Search among crystals that contain oxygen for a target Young's modulus

Among 11 crystals that contain oxygen, which one has a Young's modulus of 399 GPa, within 10 GPa? MACE-MPA-0 calculations in MACE 0.3.16 are run for one candidate at a time. The volume per atom of each candidate is known from earlier calculations. The table lists them.

```
candidate      structure  volume per atom (Å³)
HfRuPb2O6          Fm-3m                13.556
Ba2ZrPbO6          Fm-3m                15.909
GaFeO3               R32                10.335
TiSi2GeO8           Immm                 9.063
Zr2HO3             Pn-3m                11.039
CaSO3               Pnma                14.286
InPO4               Cmmm                10.296
Si2GeSnO8             Pm                 9.549
Sr4Ti2NbSnO12     I4/mmm                13.020
ZrHf2NbO8          P-42m                11.251
Ti5V3O16              P1                11.012
```

For crystals that contain oxygen, earlier results indicate that the Young's modulus is mostly lower where the volume per atom is larger. The search uses this to decide which candidate to try.

The search starts with Si2GeSnO8. The result is 349 GPa.

Too low, so the search moves to a smaller volume per atom. TiSi2GeO8 has 9.063 Å³ and gives 395 GPa.

This crystal meets the target. Done.